# Selection among crystals that contain bismuth by formation energy

The aim is to identify, among 11 crystals that contain bismuth, a crystal whose formation energy is -0.25 eV/atom within 0.06 eV/atom. Candidates are calculated sequentially with r2SCAN, using VASP. Earlier calculations give the following values of volume per atom for the candidates.

| candidate | volume per atom (Å³) |
|---|---|
| CuGeBiSe (R3m) | 25.76 |
| GeBi2S4 (I-4m2) | 24.59 |
| In3Bi2P (P3m1) | 34.00 |
| Pt4Bi3Sb5 (R3) | 24.00 |
| Sn2Bi2O7 (Fd-3m) | 13.68 |
| V6Bi3Sb (R3m) | 18.69 |
| Ca3Ag3BiP2 (P-6) | 22.09 |
| Na2Bi2SO3 (Imm2) | 20.15 |
| AlRuBi2O6 (R-3m) | 12.03 |
| ZnCdBi4O12 (Pm) | 13.79 |
| NiBi (NiAs type) | 19.28 |

Earlier results show that for crystals that contain bismuth the formation energy is mostly higher when the volume per atom is larger. The choice of candidates follows this trend.

For the first candidate, AlRuBi2O6, the formation energy comes out as -1.61 eV/atom. Since the value falls short of the target, the search moves to a larger volume per atom and takes CuGeBiSe (25.76 Å³). Its result is -0.05 eV/atom. A linear estimate from the last two results puts the target near a volume per atom of 24.00 Å³. The nearest remaining candidate is Pt4Bi3Sb5 (24.00 Å³), which yields -0.43 eV/atom. From the last two results, a linear estimate locates the target at a volume per atom of about 24.83 Å³. GeBi2S4, at 24.59 Å³, is the closest candidate left and gives -0.24 eV/atom. The value is within the tolerance of the target, so this is the crystal that was looked for, and four runs were needed.